### Screening crystals of space group Cm for a chosen effective hole mass

Among 11 crystals of space group Cm, we look for an effective hole mass of 0.282 mₑ within 0.020 mₑ. Candidates are run one after another, with PBEsol in GPAW 26.7.0. All crystal structures had been relaxed with r2SCAN before these calculations. Here is the band gap of each candidate, taken from earlier calculations.

```
candidate    band gap (eV)
Al2AsP               1.282
Al5GaAs5P            1.320
Ti2SnPb3O9           2.224
Zn3CdTeSe2S          0.778
Mg4BeCdTe6           1.964
Ga5As4P              0.699
MgZnHgTe3            0.701
MgTaVO6              2.331
ZnCd3TeSe2S          0.511
Pb6Te3SeS2           0.637
Al5InAs3P3           1.375
```

In crystals of space group Cm, a larger effective hole mass mostly goes with a larger band gap, according to earlier results. This guides the search.

1. For Pb6Te3SeS2, the first candidate, the effective hole mass is 0.172 mₑ.
2. This is too low, so we pick a crystal with a larger band gap: Zn3CdTeSe2S, at 0.778 eV. It gives 0.216 mₑ.
3. That falls short. A larger band gap should help, so we take Al2AsP with 1.282 eV. It yields 0.291 mₑ.

The result meets the target of 0.282 mₑ, so this is our crystal.